Biaxial strain in the (0001) plane required for a given density of Si3Ge2 (R3m)

This section determines, by PBE calculations in VASP, the biaxial strain in the (0001) plane that brings the density of Si3Ge2 (R3m) to 3.39 g/cm³ within 0.01 g/cm³. The set of permitted settings is restricted to -2.4, -1.2, 0, +1.2 and +2.4 %.

The first run, at +1.2 %, gives 3.45 g/cm³. The setting +2.4 % is chosen next, since the value so far is too high and stretching a crystal usually lowers its density. The calculation at +2.4 % gives 3.39 g/cm³. The result lies within the tolerance, so the search ends here.